Consider Ni2HgSi (P4/mmm). Calculations with PET-OMat-S in UPET are used to find the pressure at which its change in volume per atom equals −8.65 %, to within 0.30 %. The setting cannot be varied freely here, because results can be obtained at 4, 8, 12 and 16 GPa and at no other values.

The first run, at 12 GPa, gives −7.08 %.

The value is above the target. Since one run alone does not show the direction, we try 4 GPa next and obtain −2.79 %.

A straight line through the last two runs reaches the target at about 14.9 GPa. The nearest available setting is 16 GPa, and it gives −8.85 %.

That settles it: 16 GPa gives −8.85 %, which meets the target of −8.65 % after three runs.

All of the runs described above appear in the following table, kept in their original order.

| pressure (GPa) | change in volume (%) |
|---|---|
| 12 | −7.08 |
| 4 | −2.79 |
| 16 | −8.85 |